# Reaching a target Young's modulus in Zr2SN2 (P-3m1) by varying the biaxial strain in the (0001) plane

Goal: a Young's modulus of 208.21 GPa for Zr2SN2 (P-3m1), within 1.00 GPa, by choosing the biaxial strain in the (0001) plane. Method: PBEsol, run in Quantum ESPRESSO. Runs are available only at -1.5, 0, +1.5 and +3 %.

The search starts at 0 %, which gives 217.44 GPa.

This value is too high. One run does not show which way to go. So a second run is made at +1.5 %, and it gives 208.00 GPa. This falls within the tolerance. No further runs are needed.